**Al4SbAs3 (P-43m): band gap against biaxial strain in the (001) plane**

At which biaxial strain in the (001) plane does the band gap of Al4SbAs3 (P-43m) come to 0.62 eV? The answer is found by calculations with PBE in VASP 6.6.1. A deviation of up to 0.01 eV is accepted. The available settings are limited to 0, +0.75, +1.5 and +2.25 %.

A first calculation is made at 0 %. It returns 0.72 eV. With +0.75 %, the second run gives 0.67 eV. It is chosen because the first run, made at the end of the range, gave a value that is too high. Only one side of the range was left to search.

Fitting a straight line to the last two runs gives an estimate of +1.50 %. The run is made at +1.5 %, the nearest available setting. The result is 0.62 eV. The target of 0.62 eV is reached within the tolerance. The search stops after three runs.